Controlling the strain normal to the plane of CuCl (wurtzite) with the biaxial strain in the (0001) plane

Runs with PW91 in SIESTA were used to locate the biaxial strain in the (0001) plane at which the strain normal to the plane of CuCl (wurtzite) equals −0.47 % to within 0.10 %. We can run the calculations at -1, -0.5, +0.5 and +1 % and at no other setting.

A first calculation at +1 % returns −1.03 %. So far the value is too low. The next setting follows from the fact that a crystal that is stretched in a plane usually gets thinner across it, which points to −0.5 %. Its result is 0.55 %.

The straight line through the two most recent points crosses the target at about +0.47 %. Running at +0.5 %, the nearest option, gives −0.52 %. That result is within the tolerance of the target, which ends the search.